**Setting the lattice parameter b of HgZnTe2 (Cm) by varying the share of Zn replaced by Cd**

The aim here is to find the share of Zn replaced by Cd at which the lattice parameter b of HgZnTe2 (Cm) comes to 13.5492 Å, within 0.0200 Å. Each step is an r2SCAN calculation run in GPAW 26.7.0. Calculations are available only at 0, 33.3, 66.7 and 100 %, so the answer has to be one of these settings.

The search opens with a run at 0 %, which gives 13.3980 Å. The first run used a setting at the end of the available range, and its result was too low. Only settings on one side therefore remain, and the next to try is 33.3 %, which gives 13.5455 Å. This is within the tolerance, so the search ends here.